**Setting the lattice parameter a of SiS2 (CdI2 type) through the share of S replaced by Se**

I looked for the share of S replaced by Se at which the lattice parameter a of SiS2 (CdI2 type) reaches 3.2966 Å, within 0.0100 Å, by calculating it with LDA in VASP. Only 0, 25, 50, 87.5 and 100 % can be used as settings.

I started at 50 %, which gives 3.3531 Å. Because the result is too high and a single point gives no direction, the next run was at 25 %. It yields 3.3016 Å. This falls within the tolerance, which ends the search after two runs.